### Finding the strain along [100] under uniaxial stress that gives CsPbBrCl2 (P4/mmm) a set mean nearest-neighbour distance

Task: find the strain along [100] under uniaxial stress at which the mean nearest-neighbour distance of CsPbBrCl2 (P4/mmm) reaches 3.0562 Å within 0.0020 Å, using PBEsol calculations in VASP. Only the settings -3, -2, -1 and 0 % are available for runs.

A first run at 0 % yields 3.0698 Å. Because stretching a crystal usually moves its atoms apart, a value that is too high calls for -2 %. Result: 3.0435 Å.

A linear estimate puts the target at about -1.0 %, so -1 % is next and gives 3.0566 Å. The result is close enough to 3.0562 Å, so the search is complete after three runs.